### Tuning the band gap of BaTiO3 (P6_3/mmc) by strain along [1-100] under uniaxial stress

For BaTiO3 (P6_3/mmc), the question is which strain along [1-100] under uniaxial stress gives a band gap of 3.241 eV within 0.005 eV. Each run is an HSE06+D3(BJ)-ATM calculation in the unnamed plane-wave code. Structures used here come from an earlier relaxation with PBE. The entries for this crystal cover -2, -1, 0, +1 and +2 % and no other settings.

At 0 %, the starting point, the result is 3.264 eV. This is too high, and one run does not show which way to go, so a second run is made at +1 %. It gives 3.238 eV. This value is close enough to 3.241 eV, so no further runs are needed. Total: two runs. Interpolation between the runs puts the exact value of 3.241 eV at about +0.88 %.